Question: for which thickness of a film with (11-20) faces is the band gap of Hg2TeSe (R3m) equal to 0.395 eV, within 0.040 eV? I settle it with calculations at the PBE level in GPAW. I took the crystal structures from earlier relaxations with PBEsol. I can only carry out calculations at 4.5, 6.7, 9 and 11.2 Å and at no other setting.

My first calculation is at 9 Å, and the result is 0.635 eV.

Too high. I need a second run to see which way to move, and at 11.2 Å I obtain 0.386 eV.

This is within the tolerance, so the search ends here after two runs.